**Matching a wanted ionisation energy within films that contain zirconium**

The goal is a crystal with an ionisation energy of 7.123 eV. A deviation of up to 0.100 eV is accepted. There are 13 films that contain zirconium to choose from. We calculate them one by one with PBEsol in GPAW.

The band gap of each candidate is known from earlier calculations. The values are listed below.

| candidate | crystal structure | film | band gap (eV) |
|---|---|---|---|
| ZrSe2(100) | Pca2_1 | 6.7 Å | 0.75 |
| Ba2ZrS4(100) | I4/mmm | 12.3 Å | 0.80 |
| BaCaZr2O6(100) | Imm2 | 5.8 Å | 3.46 |
| ZrSiO4(110) | I4_1/amd | 4.7 Å | 3.93 |
| ZrCu2WO6(11-20) | R-3 | 10.4 Å | 0.94 |
| ZrCoBi(110) | half-Heusler | 8.7 Å | 0.21 |
| ZrCdN2(10-10) | R-3m | 3.8 Å | 0.19 |
| ZrHfC2(10-10) | R-3m | 3.8 Å | 0.38 |
| ZrO2(001) | P2_1/c | 7.8 Å | 3.85 |
| ZrGeO4(100) | C2/m | 5.6 Å | 3.48 |
| ZrZnO3(11-20) | R3c | 10.6 Å | 3.05 |
| ZrTiO4(100) | Pmma | 3.9 Å | 2.88 |
| ZrTiS4(010) | P2_1/m | 3.7 Å | 1.36 |

The choice follows a trend seen in earlier results for films that contain zirconium. Those with a larger band gap mostly have a higher ionisation energy.

1. ZrGeO4(100) is calculated first. It gives 6.543 eV.
2. Since the result is too low, ZrSiO4(110) comes next. Its band gap of 3.93 eV is larger. The calculation gives 7.800 eV.
3. A straight line through the last two results puts the target at a band gap of about 3.69 eV. Of the crystals left, ZrO2(001) comes nearest, with 3.85 eV. It gives 7.168 eV.

This is the crystal that was looked for. The search took three runs.